Here's a search through 11 crystals of space group P2/m for a formation energy of -1.5320 eV/atom (tolerance 0.0700 eV/atom). Each formation energy is a PET-OMAD-S calculation in UPET, done one candidate at a time. For each candidate, the volume per atom is already available from earlier calculations:

<table>
<tr><th>candidate</th><th>volume per atom (Å³)</th></tr>
<tr><td>TaW</td><td>16.58</td></tr>
<tr><td>TiNbMo2</td><td>15.83</td></tr>
<tr><td>TiMo7</td><td>15.30</td></tr>
<tr><td>Cu3AuSb4</td><td>19.92</td></tr>
<tr><td>TiNbMo4</td><td>15.62</td></tr>
<tr><td>Al2CuAu</td><td>14.77</td></tr>
<tr><td>YSc2N3</td><td>12.23</td></tr>
<tr><td>YScAl2N4</td><td>10.51</td></tr>
<tr><td>Sc5InN6</td><td>11.37</td></tr>
<tr><td>Ta5Nb</td><td>17.65</td></tr>
<tr><td>Si5Sn</td><td>22.01</td></tr>
</table>

Among crystals of space group P2/m, the earlier data show volume per atom and formation energy mostly rising together: a larger volume per atom usually means a higher formation energy. The choice of candidates follows that.

First up: TiNbMo4, with a formation energy of -0.1100 eV/atom. That's too high, so next is a crystal with a smaller volume per atom: YScAl2N4, at 10.51 Å³. It gives -1.5171 eV/atom. This one meets the target of -1.5320 eV/atom, so the search ends here after two runs.